### Search for the pressure that yields a target lattice parameter b in CuAg2Sn (Pmm2)

This search addresses the pressure at which CuAg2Sn (Pmm2) attains a lattice parameter b of 5.898 Å (tolerance 0.020 Å), using UPET 0.3.1 at the PET-MAD-S 1.6 level. Only the settings 0, 5, 10, 15 and 20 GPa were accessible to the calculations.

An initial run at 15 GPa yields 5.728 Å.

Because pressure usually shortens the lattice parameters and the current value was too low, 5 GPa was chosen for the next run, giving 5.893 Å. This result is within the tolerance, so the search was concluded.